Finding the biaxial strain in the (001) plane that gives Mg2C3 (Pnnm) a chosen mean nearest-neighbour distance

The question here is at which biaxial strain in the (001) plane the mean nearest-neighbour distance of Mg2C3 (Pnnm) reaches 1.6708 Å, to within 0.0010 Å. We answer it with r2SCAN calculations in the unnamed code. Only a fixed set of settings is available for the runs, namely -3.6, -2.4, -1.2 and 0 %.

We begin at -1.2 % and obtain 1.6629 Å.

The result so far is too low. Since stretching a crystal usually moves its atoms apart, the next setting should lie on the side that corrects this, so we ran 0 %, which gave 1.6708 Å. That is close enough to the target of 1.6708 Å, and no further runs were needed. In total the search took two runs.